Here is a search problem. For CsBrF (I4/mmm), at which biaxial strain in the (001) plane does the in-plane stress come to 0.5 GPa within 0.1 GPa? The runs use PBEsol in VASP. Only the settings -1.5, -0.75, +0.75 and +1.5 % are open to us, so we work with these.

As a starting point we take +0.75 %, which gives 0.2 GPa. The value so far is too low. Since more stretching needs more tensile stress, the next setting should be +1.5 %. It gives 0.5 GPa. The result falls within the tolerance, so the search is finished after two runs.